This section determines the share of Si replaced by Sn at which the volume per atom of Si3GeO8 (Immm) reaches 10.7 Å³, within 0.2 Å³, using MACE-MPA-0 calculations in MACE. Runs can be carried out at 0, 33.3, 66.7 and 100 %, and at no other setting.

The search begins at 100 %, where the result is 11.8 Å³. The value from the first run, made at the end of the available range, is too high. The search accordingly moves to the settings that remain on one side, beginning with 66.7 %, which gives 10.7 Å³. This is within the tolerance, and the search ends after two runs.